The task is to find, among 9 crystals that contain arsenic, a crystal whose minimum direct gap is 0.269 eV within 0.040 eV. The calculations use LAK in VASP. They are done one candidate at a time.

Previous calculations already give one property for each candidate. That property is the formation energy. The table shows it.

| candidate | structure | formation energy (eV/atom) |
|---|---|---|
| Al3BAs2P2 | Pm | −0.405 |
| Ga2InB2As5 | I-4m2 | −0.063 |
| AlGaIn2Sb3As | Amm2 | −0.312 |
| InBSbAs | R3m | 0.103 |
| AlIn4As5 | R3m | −0.458 |
| Al3InSbAs3 | Ima2 | −0.431 |
| BaZnAsF | P4/nmm | −2.133 |
| AlIn2As3 | I-4m2 | −0.480 |
| Al6AsN5 | P31m | −1.238 |

For crystals that contain arsenic, formation energy and minimum direct gap tend to move in opposite directions. A higher formation energy mostly means a smaller minimum direct gap. This trend steers the search. We calculate Al3InSbAs3 first. Its minimum direct gap is 1.209 eV. The last result is too high. So the next candidate has a higher formation energy: InBSbAs, at 0.103 eV/atom. It gives 0.260 eV. That crystal meets the target of 0.269 eV. The search ends after two runs.